We have 11 crystals of space group Pm-3m that contain carbon, and we want to find one with an elastic constant C44 of 24.6 GPa, within 5.0 GPa. The elastic constant C44 is calculated with PBE in VASP, one candidate at a time.

The following table gives one value per candidate: its formation energy, as found in earlier calculations.

| candidate | formation energy (eV/atom) |
|---|---|
| Sc3InC | -0.699 |
| V4CN3 | -0.875 |
| Mn3AlC | -0.242 |
| Fe4C | 0.098 |
| ZrRu3C | -0.363 |
| Y3PbC | -0.614 |
| GaFe3C | -0.087 |
| HgPd3C | 0.127 |
| La3InC | -0.358 |
| ScRu3C | -0.295 |
| MgNi3C | -0.166 |

When we choose among the candidates, a pattern from earlier results helps. In crystals of space group Pm-3m that contain carbon, those with a higher formation energy mostly have a lower elastic constant C44.

The first candidate is Sc3InC. Its elastic constant C44 comes out as 79.8 GPa. The result is above the target. Moving to a higher formation energy leads to La3InC, whose formation energy is -0.358 eV/atom. The calculation gives 35.8 GPa. A linear estimate from the last two results suggests a formation energy of about -0.271 eV/atom. Among the crystals still left, ScRu3C is nearest, at -0.295 eV/atom. Its result is 122.0 GPa. Against our expectation, ScRu3C lands further from the target. This reminds us that the formation energy is not the whole story. We carry on with the search. Since the value exceeds the target, the next candidate should have a higher formation energy. The calculation for HgPd3C, whose formation energy is 0.127 eV/atom, gives 15.2 GPa. From a straight line through the two most recent results, we aim for a formation energy of about 0.090 eV/atom. The nearest candidate left is Fe4C, at 0.098 eV/atom, and the calculation gives 26.6 GPa. This falls within the tolerance, so the search is complete after five runs, and this crystal is our answer.